For InP (zinc blende), the shear strain between [001] and [110] is varied until the band gap comes within 0.01 eV of 1.15 eV, with each setting calculated in the unnamed plane-wave code at the HSE06 level. Only the settings 0, +1.8, +3.6 and +5.4 % are available for runs.

At 0 %, a value of 1.37 eV is obtained in the first run. Because the first run was placed at the end of the available range and its value was too high, the search is restricted to the settings on one side. The next run uses +1.8 %, and 1.30 eV is obtained.

A straight line through the last two runs reaches the target at about +5.7 %. The nearest available setting, +5.4 %, is used next and gives 1.15 eV. This result is accepted as within the tolerance, and the search is concluded.